A screen of crystals of four elements by effective electron mass

We looked among 10 crystals of four elements for one whose effective electron mass came to 0.561 mₑ, within 0.050 mₑ, calculating one candidate after another with BLYP in SIESTA 5.4.2. Before these calculations, the crystal structures had been relaxed with PBE.

Earlier calculations had already given the minimum direct gap of each candidate, as listed below.

| candidate | structure | minimum direct gap (eV) |
|---|---|---|
| NaZr2HO5 | Cm | 3.306 |
| ScAlIn2O6 | R3 | 2.465 |
| La2YAlO6 | P4/mmm | 1.982 |
| Mg2TiGeO6 | R3 | 3.180 |
| SrAl2SnO6 | R3 | 2.227 |
| ScAlBi2O6 | R3 | 3.093 |
| MgZn4Se4S | R3m | 1.494 |
| Y3AlIn2N6 | P4mm | 0.461 |
| Al2Ga3AsP4 | R3m | 1.385 |
| ScIn2BN4 | Pm | 1.103 |

The choice of candidates drew on a pattern seen earlier in crystals of four elements: where the minimum direct gap was larger, the effective electron mass was mostly larger as well. ScAlIn2O6 was calculated first. Its effective electron mass came to 0.329 mₑ. The value was too low, pointing to a larger minimum direct gap. The next candidate, Mg2TiGeO6 with 3.180 eV, gave 1.305 mₑ. Too high, and the search moved to a smaller minimum direct gap, choosing ScAlBi2O6 (3.093 eV), which gave 0.579 mₑ. With that result, the search had found its crystal after three runs.